For 10 crystals of space group C2/m that contain nitrogen, a formation energy of -0.766 eV/atom is sought, within 0.060 eV/atom. One candidate at a time is calculated, using PET-OMat-S in UPET.

Earlier work provides mean nearest-neighbour distance for each candidate, as listed in the following table.

| candidate | mean nearest-neighbour distance (Å) |
|---|---|
| Ti5Nb2N7 | 2.12 |
| WMo3N2 | 2.11 |
| YSc6InN8 | 2.25 |
| YSc6AlN8 | 2.19 |
| Sc4AlInN6 | 2.18 |
| Zn2CdC3N6 | 1.49 |
| ZrHfMo4N6 | 2.14 |
| V5SnN6 | 2.05 |
| YSc6GaN8 | 2.20 |
| Sc3GaIn2N6 | 2.24 |

For crystals of space group C2/m that contain nitrogen, earlier results indicate that a larger mean nearest-neighbour distance mostly goes with a lower formation energy. The candidates are chosen with this in mind.

1. For YSc6AlN8, taken first, a formation energy of -1.782 eV/atom is found.
2. The value is too low. The next candidate, V5SnN6, has a smaller mean nearest-neighbour distance (2.05 Å). For it, -0.582 eV/atom is obtained.
3. By a linear estimate, a mean nearest-neighbour distance of about 2.07 Å is needed. The closest remaining candidate is WMo3N2 (2.11 Å). The result is -0.243 eV/atom.
4. The rule of thumb fails for WMo3N2. Its result lies further from the target. The mean nearest-neighbour distance alone is not enough. The search proceeds. Since the result is too high, we look for a larger mean nearest-neighbour distance. Sc4AlInN6 has 2.18 Å. Its result is -1.406 eV/atom.
5. A linear estimate points to a mean nearest-neighbour distance of about 2.14 Å. Among the remaining crystals, ZrHfMo4N6 is closest (2.14 Å). For it, -0.750 eV/atom is found.

This crystal is accordingly the one looked for, and no further crystals are examined.